**A wanted band gap sought among crystals that contain gallium**

The search concerns 12 crystals that contain gallium, of which one with a band gap of 2.62 eV (within 0.10 eV) is wanted. Each band gap is calculated separately with PBEsol in SIESTA. The crystal structures had been relaxed beforehand with r2SCAN. Values of the mean atomic mass are known for all candidates and are summarised below.

```json
[
  {"candidate": "AlGa2As3 (Imm2)", "mean atomic mass (u)": 65.20},
  {"candidate": "MgGa2O4 (Imma)", "mean atomic mass (u)": 32.54},
  {"candidate": "Mg4Ga2Ag2Se7S (Pm)", "mean atomic mass (u)": 64.83},
  {"candidate": "Y2ScGa2InN6 (Cm)", "mean atomic mass (u)": 46.76},
  {"candidate": "Ga5SbP2N2 (R3m)", "mean atomic mass (u)": 56.03},
  {"candidate": "Ga3BP2N2 (P3m1)", "mean atomic mass (u)": 38.74},
  {"candidate": "YAl2Ga3N6 (P-4m2)", "mean atomic mass (u)": 36.34},
  {"candidate": "Li2GaRh (F-43m)", "mean atomic mass (u)": 46.63},
  {"candidate": "Al2Ga3SbAs3N3 (P31m)", "mean atomic mass (u)": 54.31},
  {"candidate": "Lu2Ga8Co (P4/mmm)", "mean atomic mass (u)": 87.88},
  {"candidate": "NbGaO4 (C2/m)", "mean atomic mass (u)": 37.77},
  {"candidate": "AlGaO3 (R3c)", "mean atomic mass (u)": 28.94}
]
```

It is known from earlier results for crystals that contain gallium that the band gap is mostly smaller when the mean atomic mass is higher. The search is directed accordingly. For Y2ScGa2InN6, taken first, the band gap is found to be 1.30 eV. The value lies below the target. The next candidate, MgGa2O4, has a lower mean atomic mass (32.54 u) and yields 2.63 eV. The target is met by this crystal, so no further candidates are examined.